Calculations with HSE06@PBE in GPAW were made for one candidate after another, to find among 11 films that contain selenium one with an ionisation energy of 6.43 eV within 0.07 eV. Before these calculations, all structures had been relaxed using r2SCAN. Values of the band gap, taken from earlier calculations, were available for all candidates and are listed below.

| candidate | crystal structure | film | band gap (eV) |
|---|---|---|---|
| Zn3TeSeS(100) | Imm2 | 4.0 Å | 2.8 |
| ZnBeCdSe3(11-20) | P3m1 | 7.9 Å | 2.9 |
| BeCd4Te3Se2(010) | Cm | 6.5 Å | 2.3 |
| LiGaSe2(110) | I-42d | 8.3 Å | 3.4 |
| GaAgSe2(110) | I-42d | 4.2 Å | 3.2 |
| ZnCdSeS(010) | Pmc2_1 | 21.1 Å | 2.1 |
| Tl3AsSe2S(010) | Cm | 4.8 Å | 2.6 |
| CdSe(11-20) | wurtzite | 6.4 Å | 2.5 |
| Cd3TeSe2(10-10) | P6_3mc | 7.6 Å | 1.8 |
| Pb2SeS(110) | P4/mmm | 9.0 Å | 1.3 |
| ZnCd2Se2S(100) | I-4m2 | 10.5 Å | 2.2 |

Since earlier results for films that contain selenium had mostly paired a larger band gap with a higher ionisation energy, this relation was used to pick the next candidate. The first candidate was ZnCd2Se2S(100), with an ionisation energy of 6.29 eV. The value lay below the target. BeCd4Te3Se2(010), with a larger band gap of 2.3 eV, was calculated next and gave 5.96 eV. BeCd4Te3Se2(010) did not follow the expected trend. Its result lay further from the target, showing that more than the band gap mattered, and the search continued from there. Since the value was below the target, the search moved to a larger band gap with Zn3TeSeS(100), at 2.8 eV, which gave 5.81 eV. With Zn3TeSeS(100), the result went the wrong way despite the rule of thumb, which showed that the band gap alone did not settle the matter. The search was continued. Since the value was below the target, the search moved to a larger band gap with GaAgSe2(110), at 3.2 eV, which gave 6.71 eV. A straight line through the last two results put the target at a band gap of about 3.1 eV. Of the remaining candidates, ZnBeCdSe3(11-20) (2.9 eV) came nearest and gave 6.39 eV. This crystal was the one sought, and no further candidates were examined.